I want the biaxial strain in the (001) plane at which Zn3CdHgSe5 (Imm2) has a density of 6.076 g/cm³, to within 0.008 g/cm³. To find it, I run Stillinger-Weber calculations in LAMMPS 22 Jul 2025. Only the following settings can be computed: 0, +1, +2 and +3 %.

The first run, at +2 %, gives 5.958 g/cm³. The result is too low. I know that stretching a crystal usually lowers its density, so the next setting is +1 %. It gives 6.014 g/cm³. A linear estimate from the last two runs puts the target at about −0.1 %. I use the nearest setting, 0 %, and obtain 6.073 g/cm³. That is close enough to the target of 6.076 g/cm³, and I stop.